Identification of a crystal with a specified formation energy among crystals of space group P3m1

From a set of 11 crystals of space group P3m1, a crystal with a formation energy of -2.60 eV/atom, allowing a deviation of 0.05 eV/atom, is to be found. Each candidate is calculated individually in VASP at the PBE+U level. The following table gives the known mean atomic mass of every candidate.

```
candidate,mean atomic mass (u)
LiErV3O8,35.00
Mg4MnO5,23.22
YV3CuO8,33.33
Zn7NiPb2O10,54.54
Ca4EuZn5Ge5,66.82
YCr3AgO8,36.98
Mg7Mn5O12,26.53
YMn3CuO8,34.25
LaCr3CuO8,37.42
NaYMn3O8,31.13
MgZn7Co2O10,37.99
```

Among crystals of space group P3m1, earlier results show that the formation energy is mostly higher where the mean atomic mass is higher. The candidates are chosen with this in mind.

The calculation of MgZn7Co2O10 is carried out first and gives -1.80 eV/atom.

The last result exceeds the target. A candidate with a lower mean atomic mass is therefore calculated: Mg4MnO5 (23.22 u), which yields -2.78 eV/atom.

From the last two results, a linear estimate points to a mean atomic mass of roughly 25.93 u. Among those left, Mg7Mn5O12 is closest with 26.53 u. It returns -2.59 eV/atom.

The target is thereby met within the tolerance, and this crystal is taken as the one looked for.